We search for the thickness of a film with (11-20) faces that brings the mean nearest-neighbour distance of GaAlAs2 (R3m) to 2.4621 Å within 0.0010 Å, using MACE-MPA-0 in MACE. We can run calculations only at 4, 8, 12 and 16 Å.

The first run, at 8 Å, gives 2.4583 Å. That lies below the target. One run cannot show which way to move, so the next run goes to 16 Å and gives 2.4627 Å. This is close enough to 2.4621 Å to meet the tolerance, so no further runs follow.